Among 13 crystals of space group Pmn2_1, one with a density of states near the Fermi level of 0.399 states/eV per atom within 0.010 states/eV per atom is sought. The calculations use PBE in CP2K 2026.2, one candidate at a time. Before these calculations, all structures were relaxed with PBEsol. The table gives the known mean atomic mass of every candidate.

```
candidate,mean atomic mass (u)
NiPdB2,46.68
ZrPdSi2,63.45
ZrHfSiGe,92.61
CoPtSiGe,88.68
CoPdB2,46.74
TiPdSi2,52.61
GaPt2Sb,145.41
Cu2AgSn,88.42
Pd2SiGe,78.39
CoCuGe2,66.93
HfTiN,80.12
FeCoB2,34.10
ZrRuSi2,62.12
```

For crystals of space group Pmn2_1, earlier results indicate that density of states near the Fermi level mostly falls where mean atomic mass is higher. The search uses this to pick candidates.

The first candidate is Cu2AgSn, with a density of states near the Fermi level of 0.284 states/eV per atom. The value lies below the target. A candidate with a lower mean atomic mass is needed. ZrRuSi2, at 62.12 u, gives 0.509 states/eV per atom. Joining the last two results by a straight line gives a mean atomic mass of about 74.98 u. Pd2SiGe, with 78.39 u, is nearest among those left and yields 0.251 states/eV per atom. Next, CoCuGe2 is chosen, since its mean atomic mass of 66.93 u lies nearest to the 69.06 u given by a straight line through the last two results. It gives 0.396 states/eV per atom. With this result the crystal that was looked for has been found.